For AlAuO2 (P6_3/mmc), we look for the biaxial strain in the (0001) plane that gives a volume per atom of 11.16 Å³ within 0.02 Å³. The volume per atom is calculated with PBEsol, using VASP 6.6.1. Runs can be done at -1, -0.5, 0, +0.5 and +1 %, and at no other setting.

The first run, at +1 %, gives 11.24 Å³.

The next run uses +0.5 % and gives 11.15 Å³. This choice follows from two facts: the value so far is too high, and stretching a crystal usually gives it more volume.

This lies within the tolerance around the target, and the search is complete after two runs.

If we interpolate between the runs, the setting for exactly 11.16 Å³ is about +0.556 %.